Goal of this search: a density of 9.242 g/cm³ for CuAg11Sn4 (Amm2), with a tolerance of 0.008 g/cm³. The setting varied is biaxial strain in the (001) plane. Calculations use PBE in VASP. We may pick from 0, +0.8, +1.6 and +2.4 %. No other setting can be run.

At 0 %, the first run gives 9.397 g/cm³.

We know that stretching a crystal usually lowers its density. The current value is too high. This points to +1.6 % as the next setting. The result is 9.305 g/cm³.

The linear estimate from the last two runs is +2.70 %. Nearest to that is +2.4 %, which gives 9.243 g/cm³.

This is within the tolerance. The search ends.